## Selection from crystals of two elements by maximum zone-centre phonon frequency without LO shift

Which of 11 crystals of two elements has a maximum zone-centre phonon frequency without LO shift of 107.3 cm⁻¹, within 10.0 cm⁻¹? The maximum zone-centre phonon frequency without LO shift is calculated for one candidate at a time with PBEsol in VASP.

From earlier calculations, the mean nearest-neighbour distance values are as follows.

| candidate | mean nearest-neighbour distance (Å) |
|---|---|
| LiNi (CsCl type) | 2.4032 |
| Si11Sn (P3m1) | 2.3753 |
| GeSe (R3m) | 2.6670 |
| GaSb (P4_2/mnm) | 2.6359 |
| AlMo3 (Fm-3m) | 2.6960 |
| SrSn3 (Cu3Au type) | 3.3828 |
| Th2Al (I4/mcm) | 3.0686 |
| AuSb2 (fluorite) | 2.9320 |
| NbMo (CsCl type) | 2.7656 |
| MgRu2 (cubic Laves) | 2.6938 |
| TaP2 (C2/m) | 2.4445 |

Trend from earlier results, limited to crystals of two elements: larger mean nearest-neighbour distance, mostly lower maximum zone-centre phonon frequency without LO shift. Candidates are picked accordingly. First calculated: GaSb, at 230.8 cm⁻¹. The value is above the target, so AuSb2 comes next. Its mean nearest-neighbour distance, 2.9320 Å, is larger, and its result is 110.2 cm⁻¹. This is the crystal sought, and the search ends.